### Search over share of Ga replaced by Sc for the lattice parameter c of Al2Ga3InN6 (Cm)

Looking for the share of Ga replaced by Sc that gives Al2Ga3InN6 (Cm) a lattice parameter c of 7.69 Å (within 0.01 Å). Using PET-OMat-S+D3(BJ) in UPET. Settings are limited to 0, 33.3, 66.7 and 100 %. Other values cannot be run.

Initial setting 0 %. Got 7.66 Å. The first run used the setting at one end of the range. Its value was too low. Only settings on one side are left, so 33.3 % is next. It gives 7.69 Å. The result is within the tolerance. The search is finished after two runs.